## The density of crystals of space group Pmmn: locating a crystal with a wanted value

Among 13 crystals of space group Pmmn, the one with a density of 8.672 g/cm³ is to be found, to within 0.200 g/cm³. The candidates are calculated one at a time in the unnamed plane-wave code with r2SCAN.

The following table lists the mean atomic mass of each candidate, which is already known.

| candidate | mean atomic mass (u) |
|---|---|
| CoRuSi4 | 45.39 |
| HfSnO4 | 60.20 |
| ZrTiO4 | 33.85 |
| LiNb2O5 | 34.09 |
| ScAlN2 | 24.99 |
| Ni3Mo | 68.01 |
| VNi4Mo | 63.61 |
| VPdPt | 117.48 |
| TaVNi4 | 77.78 |
| CdCo2O4 | 42.04 |
| CaCo2O4 | 31.71 |
| HfVNi4 | 77.37 |
| HfNbO4 | 55.90 |

Earlier results for crystals of space group Pmmn show that those with a higher mean atomic mass mostly have a higher density. This is used to guide the choice of the next candidate.

The search is started with ScAlN2. Its density comes out as 4.201 g/cm³. The result lies below the target. For this reason VNi4Mo is taken next, as its mean atomic mass is higher (63.61 u). A value of 9.140 g/cm³ is obtained. A straight line through the last two results puts the target at a mean atomic mass of about 59.95 u. Of the remaining candidates, HfSnO4 comes nearest, with 60.20 u, and gives 8.867 g/cm³. This result lies within the tolerance, and the search among the crystals is stopped here after three runs.